At which biaxial strain in the (001) plane does TiSi3C4 (P-4m2) attain a volume per atom of 11.470 Å³, within 0.030 Å³? PET-OMat-S calculations in UPET 0.3.1 address this. Runs are available at -2, -1, 0, +1 and +2 % and at no intermediate values.

A first calculation at −1 % returns 11.052 Å³. At this stage the result is too low. It is known that stretching a crystal usually gives it more volume. The search therefore moves to 0 %, which yields 11.194 Å³.

A straight line through the last two runs reaches the target near +1.9 %. The nearest available setting, +2 %, gives 11.465 Å³. This value is within the tolerance, and the search stops here after three runs.